We search 12 crystals that contain arsenic for a longitudinal speed of sound of 4.80 km/s, within 0.07 km/s. Each candidate is calculated in turn with r2SCAN in VASP 6.6.1. We already know the mean atomic mass of every candidate. The values are listed here.

| candidate | mean atomic mass (u) |
|---|---|
| AlInAsP (P3m1) | 61.9 |
| Ga3SbAsP (Cm) | 72.8 |
| KSnAs (P6_3mc) | 77.6 |
| Al3GaSb2As2 (Cmm2) | 68.0 |
| InCdAsTe (R3m) | 107.4 |
| Ga4SbAs2P (P-42m) | 72.7 |
| In2AgAsSe2 (I-4m2) | 95.1 |
| HfAs (rock salt) | 126.7 |
| NbPbAsO6 (P312) | 52.3 |
| Al3GaBiAs3 (R3m) | 73.1 |
| GaAlAs2 (P3m1) | 61.6 |
| GaAs (NiAs type) | 72.3 |

The choice follows a trend seen in earlier results for crystals that contain arsenic. Those with a higher mean atomic mass mostly have a lower longitudinal speed of sound.

We start with Ga3SbAsP. The calculated longitudinal speed of sound is 5.05 km/s.

This lies above the target. We therefore try KSnAs, whose mean atomic mass is higher, at 77.6 u. Its result is 3.64 km/s.

The last two results define a straight line. It meets the target at a mean atomic mass of about 73.7 u. Al3GaBiAs3, at 73.1 u, is nearest among those left. It yields 4.82 km/s.

This crystal meets the target of 4.80 km/s. No more candidates need testing.